### Adjusting the biaxial strain in the (0001) plane to reach a target mean nearest-neighbour distance in HfSn2S6 (P-3m1)

Here it is shown how the biaxial strain in the (0001) plane can be found at which the mean nearest-neighbour distance of HfSn2S6 (P-3m1) equals 2.538 Å to within 0.001 Å. Each run is a calculation with r2SCAN+D3(BJ) in VASP 6.6.1. For this question, the settings at which runs can be carried out are -3, -2, -1 and 0 %, and no others.

To begin with, a calculation is made at -3 %. It gives 2.529 Å.

So far the result is too low. It is known that stretching a crystal usually moves its atoms apart. Accordingly, -1 % is tried next, and 2.547 Å is obtained.

If a straight line is drawn through the last two results, the target is reached at about -2.0 %. The run is made at the nearest available setting, -2 %, and gives 2.538 Å.

The difference from the target, 2.538 Å, is now within the tolerance, so the search can be ended.